# Matching a target band gap in SnSeS (P3m1) by varying the biaxial strain in the (0001) plane

This search looks for the biaxial strain in the (0001) plane that brings the band gap of SnSeS (P3m1) to 1.188 eV, with a tolerance of 0.010 eV, using HSE06 calculations run in VASP. Structural relaxation had been done separately, with PBE+D3(BJ), prior to the calculations reported here. The available settings for this search are 0, +1, +2 and +3 %, so the answer has to be taken from these alone.

We begin at 0 %, which yields 1.452 eV. With the first run at the extreme setting and its value too high, there is no room to move outward. The search proceeds with +1 % and obtains 1.413 eV. Going further in the same direction, to +3 %, gives 1.190 eV. Since this matches the target of 1.188 eV within the tolerance, no further runs are needed.